Which of 11 films that contain zinc has an ionisation energy of 4.5 eV, within 0.1 eV? The ionisation energy is calculated for one candidate at a time with r2SCAN in the unnamed code.

The following table gives the band gap of the candidates, as obtained in earlier calculations.

| candidate | crystal structure | film | band gap (eV) |
|---|---|---|---|
| Mg2Zn3CdO6(10-10) | P31m | 14.9 Å | 1.921 |
| ZnCdSe2(11-20) | P3m1 | 12.4 Å | 1.916 |
| ZnGeN2(11-20) | R3m | 6.4 Å | 0.982 |
| Zn3Hg2Se5(100) | Imm2 | 6.2 Å | 1.650 |
| ZnCN2(110) | I-42d | 12.4 Å | 3.482 |
| Zn6As3BrCl2(10-10) | P31m | 18.5 Å | 0.662 |
| MgZnO2(11-20) | R-3m | 4.5 Å | 0.463 |
| MgZnSe2(11-20) | P3m1 | 10.4 Å | 2.861 |
| ZnAlPS(11-20) | – | 13 Å, P at the surface | 2.169 |
| ZnCdTe2(010) | Cm | 11.1 Å | 1.920 |
| CaZnO2(11-20) | R-3m | 8.0 Å | 1.812 |

In earlier results for films that contain zinc, the ionisation energy mostly rises with the band gap, so that a larger band gap goes with a higher ionisation energy. The candidates are chosen accordingly.

The search begins with ZnAlPS(11-20), which gives 6.0 eV. To bring the value down, the next candidate should have a smaller band gap. The choice is MgZnO2(11-20), at 0.463 eV, which gives 4.5 eV. This crystal is the one that was looked for, so the search ends here.